### Strain along [100] under uniaxial stress as a handle on the volume per atom of ZnCdO2 (P-4m2)

At which strain along [100] under uniaxial stress does the volume per atom of ZnCdO2 (P-4m2) reach 13.869 Å³, to within 0.005 Å³? We answer this with PBEsol calculations in VASP. Keep in mind that runs can be done only at -1.5, -0.75, 0, +0.75 and +1.5 %.

Our first run is at 0 %. It yields 13.894 Å³. So far the result is too high, and stretching a crystal usually gives it more volume. That points to -1.5 % as the next setting. It gives 13.836 Å³. A linear estimate from the last two runs puts the target near -0.65 %. We run at -0.75 %, the closest setting available, and get 13.867 Å³. This is within the tolerance, so the search ends here.